Finding the share of Al replaced by Sc that gives YAl3O6 (R3) a chosen lattice parameter c

The question here is at which share of Al replaced by Sc the lattice parameter c of YAl3O6 (R3) reaches 14.06 Å, within 0.06 Å. I answered it with r2SCAN+rVV10 calculations in the unnamed plane-wave code. Runs are possible only at the following settings: 0, 33.3, 66.7 and 100 %.

The first calculation is at 100 %. The result is 14.30 Å. A value above the target at the end of the range leaves only one direction open. The run with 66.7 % comes next and gives 14.10 Å. The result matches 14.06 Å within the tolerance. So the search stops after two runs.